# The effective electron mass of crystals that contain scandium: locating a chosen value

To find which of 12 crystals that contain scandium reaches an effective electron mass of 0.37 mₑ within 0.03 mₑ, calculations with rev-vdW-DF2 in CP2K 2026.2 are made candidate by candidate. Structural relaxation preceded these calculations and was done with PBEsol.

The table below summarises the minimum direct gap of the candidates, known from earlier calculations.

| candidate | minimum direct gap (eV) |
|---|---|
| YSc2In2N5 (Immm) | 1.16 |
| YSc2Al2N5 (Immm) | 0.80 |
| Sc4InN5 (I4/m) | 1.49 |
| ScAlP2 (P3m1) | 1.78 |
| Sc2AlGa2N5 (R3m) | 1.35 |
| Sc3In2N5 (C2/m) | 1.36 |
| YSc2InN4 (P2/m) | 0.77 |
| YScAlN3 (P3m1) | 2.57 |
| YScNb2O8 (P2) | 3.50 |
| Sc2InBN4 (P2/m) | 1.21 |
| Ba2ScNbO6 (Pmm2) | 1.39 |
| ScGaO3 (Cm) | 2.90 |

Since earlier results for crystals that contain scandium show a larger minimum direct gap mostly going with a larger effective electron mass, the candidates are chosen accordingly.

To begin with, Ba2ScNbO6 is calculated and yields 0.92 mₑ. With the result above the target, YSc2InN4 is chosen for its smaller minimum direct gap of 0.77 eV. It gives 0.28 mₑ. Taking a straight line through the last two results, a minimum direct gap of about 0.86 eV should meet the target. This makes YSc2Al2N5, at 0.80 eV, the next choice, and it gives 0.32 mₑ. That is too low, so a crystal with a larger minimum direct gap comes next: YSc2In2N5, whose minimum direct gap is 1.16 eV. It gives 0.32 mₑ. Next, because the value is too low, comes Sc2InBN4, whose minimum direct gap of 1.21 eV is larger. Its result is 0.29 mₑ. Here the rule of thumb fails: Sc2InBN4 moved the result away from the target, and the minimum direct gap is clearly not all that counts. The search proceeds. With the result below the target, Sc2AlGa2N5 is chosen for its larger minimum direct gap of 1.35 eV. It gives 0.36 mₑ. Since this is within the tolerance of the target value, this crystal is the one that was looked for, found after six runs.